### Finding the biaxial strain in the (010) plane that gives GeSn3O8 (Pmmm) a desired in-plane stress

Suppose we need the in-plane stress of GeSn3O8 (Pmmm) to be −2.30 GPa, within 0.50 GPa. Calculations with PBEsol in VASP 6.6.1 tell us which biaxial strain in the (010) plane achieves this. Calculations are available only at the following settings: -1, -0.5, +0.5 and +1 %.

At −1 %, the first run gives −5.35 GPa.

With the result too low, we can rely on a simple physical fact: more stretching needs more tensile stress. The setting that this suggests next is −0.5 %, and it gives −2.62 GPa. The result lies within the tolerance of the target value, so no further runs are needed.